### Dependence of the mean nearest-neighbour distance of Si7PbC8 (P3m1) on pressure

For Si7PbC8 (P3m1), we seek the pressure giving a mean nearest-neighbour distance of 1.883 Å, with a tolerance of 0.002 Å, from r2SCAN calculations carried out in the unnamed code. Calculations are available only at 0, 5, 10 and 20 GPa.

A first run at 0 GPa returns 1.898 Å. The value so far is too high. Since pressure usually brings the atoms closer together, the next run used 5 GPa, which gave 1.884 Å. The search ends at 5 GPa, where the result, 1.884 Å, agrees with 1.883 Å within the tolerance.